The aim here is to find at which biaxial strain in the (001) plane the density of BaTiO3 (Amm2) comes to 5.815 g/cm³, within 0.020 g/cm³. I answer this with PBEsol calculations in VASP. Calculations can be carried out only at the following settings: -2.4, -1.2, 0, +1.2 and +2.4 %.

The initial calculation at 0 % resulted in 6.028 g/cm³. It is known that stretching a crystal usually lowers its density. As my value so far was too high, I moved to +1.2 %, where the calculation gave 5.919 g/cm³. A linear estimate from the last two runs places the target near +2.3 %. I therefore ran at +2.4 %, the closest setting available, and obtained 5.810 g/cm³. This lies within the tolerance around the target of 5.815 g/cm³, so I ended the search after three runs.